**Matching a desired shear modulus within crystals that contain niobium**

To find which of 10 crystals that contain niobium has a shear modulus of 45.6 GPa within 7.0 GPa, calculations with PET-OMat-S in UPET were carried out candidate by candidate. The candidates are listed below together with their formation energy, as determined in earlier calculations.

| candidate | formation energy (eV/atom) |
|---|---|
| TaNbS8 (P422) | −0.550 |
| TaNb3Bi2As2 (Cm) | −0.111 |
| Ti2TaNbB8 (Pmmm) | −0.883 |
| Ta2NbMo3 (P4/mmm) | −0.152 |
| Nb5C2N3 (P-6m2) | −0.806 |
| TaNbW2 (P4mm) | −0.049 |
| Ta3Nb3PN5 (C2) | −0.929 |
| NbGaBi (Cc) | 0.011 |
| TiTa2Nb2N5 (R3m) | −1.090 |
| NbW3C2N2 (Pmm2) | −0.407 |

Among crystals that contain niobium, a higher formation energy has been found in earlier results to go mostly with a lower shear modulus, and the choice of candidates was guided accordingly.

A value of 83.7 GPa was obtained for the first candidate, TiTa2Nb2N5.

The target having been exceeded, Ti2TaNbB8 was chosen for its higher formation energy of −0.883 eV/atom. Its calculation gave 226.6 GPa.

The calculation for Ti2TaNbB8 contradicted the rule of thumb by moving away from the target. Other factors besides the formation energy are therefore involved, and the search was continued. As the value exceeded the target, NbGaBi, whose formation energy is higher at 0.011 eV/atom, was calculated next and gave 41.6 GPa.

The search was accordingly concluded, this crystal being the one that was looked for.